Which of 12 crystals that contain lanthanum has a minimum direct gap of 3.370 eV, within 0.200 eV? The minimum direct gap is calculated for one candidate at a time with HSE06 in the unnamed plane-wave code. Structural relaxation preceded the calculations and was done with r2SCAN. Already available for all candidates is the mean atomic mass, listed here.

```
candidate  structure  mean atomic mass (u)
LaYGa2O6       I-42m                 46.33
La2S3          P-3m1                 74.80
LaAl2AsO6        R32                 36.38
LaAs2         P2_1/c                 96.25
La2SiGeO7         Cm                 44.59
LaTaO4          P2/c                 63.98
LaMnSbO       P4/nmm                 82.90
La2Si2O7      P2_1/m                 40.54
LaLuO3         P-6m2                 72.38
LaTaO4          C2/c                 63.98
La4TeSO4        Cmmm                 77.93
LaN         wurtzite                 76.46
```

For crystals that contain lanthanum, earlier results point to a trend: a higher mean atomic mass mostly comes with a smaller minimum direct gap. The choice of candidates follows it.

Starting with LaYGa2O6, the calculation gives 5.126 eV.

This is too high, so a crystal with a higher mean atomic mass comes next: LaTaO4 (P2/c), whose mean atomic mass is 63.98 u. It gives 5.827 eV.

For LaTaO4 (P2/c), the value moved the wrong way despite the mean atomic mass, which shows that the mean atomic mass does not decide everything. The search continues from here. For LaMnSbO, chosen for its higher mean atomic mass of 82.90 u after a result that was too high, the calculation gives 1.468 eV.

From a linear estimate through the last two results, the target lies near a mean atomic mass of 74.64 u. The closest remaining candidate is La2S3, at 74.80 u, which gives 3.155 eV.

A straight line through the last two results puts the target at a mean atomic mass of about 73.77 u. Of the candidates left, LaLuO3 comes nearest (72.38 u), and it gives 3.493 eV.

This is the crystal that was looked for, and the search ends here.